So, for Ga7InTe3Se5 (P3m1): which biaxial strain in the (0001) plane brings its in-plane stress to -3.51 GPa, to within 0.30 GPa? We'll work it out with r2SCAN+D3(BJ), using VASP. The runs are limited to -3, -1.5, +1.5 and +3 %, with nothing in between.

The first run, at +1.5 %, gives 1.45 GPa. So far the result is too high. The physics helps here: more stretching needs more tensile stress. Following that, we pick -3 %, which comes out at -3.62 GPa. This result meets the target within the tolerance, and with two runs made, we're finished.